Among 13 crystals that contain scandium, which one has a minimum direct gap of 2.702 eV, within 0.080 eV? I find out with rVV10 calculations in Quantum ESPRESSO 7.5, one crystal at a time. The crystal structures come from an earlier relaxation with PBEsol.

Below is the mean atomic mass of all candidates, known before the search.

```
candidate	structure	mean atomic mass (u)
Y4ScInN6	P-6m2	50.0
YSc3InN5	R3m	40.9
YScAl2N4	P-42m	30.5
ScAl4InN6	P3m1	29.3
ScAl2BN4	P-42m	20.7
Sc6AlInN8	P-42m	32.7
KSc2CuO4	C2/m	32.1
ScAl2GaN4	P-42m	28.1
ScAl2InN4	P-42m	33.7
NaScO2	I4_1/amd	25.0
Y2ScInN4	R3m	49.2
ScIn3O6	R3	48.5
ScGaN2	R-3m	35.7
```

To pick candidates, I rely on what earlier results show for crystals that contain scandium: those with a higher mean atomic mass mostly have a smaller minimum direct gap.

I begin the search with YScAl2N4 and obtain 1.805 eV.

This is too low, so I take a crystal with a lower mean atomic mass next: ScAl2BN4, whose mean atomic mass is 20.7 u. It gives 2.663 eV.

This is the crystal I was looking for, so the search ends after two runs.